### Matching a target band gap within crystals of space group Cmc2_1

Find one of 13 crystals of space group Cmc2_1 whose band gap is 0.815 eV, within 0.200 eV. You compute the candidates one after another using PBEsol in Quantum ESPRESSO. The crystal structures were relaxed with PBE before these calculations. The table below lists the mean atomic mass of every candidate, which is already known.

| candidate | mean atomic mass (u) |
|---|---|
| Al2InP3 | 44 |
| Hf2N2O | 80 |
| Ge2N2O | 38 |
| Si2N2O | 20 |
| PdPt2Se3 | 122 |
| CdPb2As2 | 135 |
| SiAs2O5 | 32 |
| PdPt2Te3 | 147 |
| CaMgF4 | 23 |
| TaAlO4 | 45 |
| Al2InN3 | 35 |
| Al2InAs3 | 66 |
| Ti2N2O | 28 |

We pick candidates with a simple rule that holds for crystals of space group Cmc2_1: a higher mean atomic mass usually comes with a smaller band gap.

The first candidate is PdPt2Se3, and its band gap comes out as 0.000 eV. Since the value falls short of the target, Al2InAs3 comes next, with a lower mean atomic mass of 66 u. It gives 0.887 eV. The value is close enough to 0.815 eV, so this crystal is the answer.